Here I looked for the biaxial strain in the (0001) plane that gives Mo2TeSe3 (P3m1) a band gap of 0.59 eV, allowing a deviation of 0.03 eV. All runs used r2SCAN+rVV10 in VASP 6.6.1. The structures were not relaxed with the same method. That step had been done with rev-vdW-DF2 beforehand. Since the calculations can only be done at -0.8, 0, +0.8 and +1.6 %, the question really comes down to which of these settings gets closest.

At 0 %, the starting point, the result is 0.78 eV. This is above the target. With only one point it is not clear in which direction to move, so I tried -0.8 % next, which gives 0.81 eV. The direction was wrong, so the next setting lies on the other side: +0.8 %, with the result 0.67 eV. A straight line through the last two runs reaches the target at about +1.71 %. The nearest setting available is +1.6 %, which gives 0.53 eV. Neither +0.8 % nor +1.6 % gives a value within the tolerance, although the target of 0.59 eV lies between their results and they are adjacent settings. The closest is +1.6 %, with 0.53 eV. A linear estimate places the target at about +1.26 %.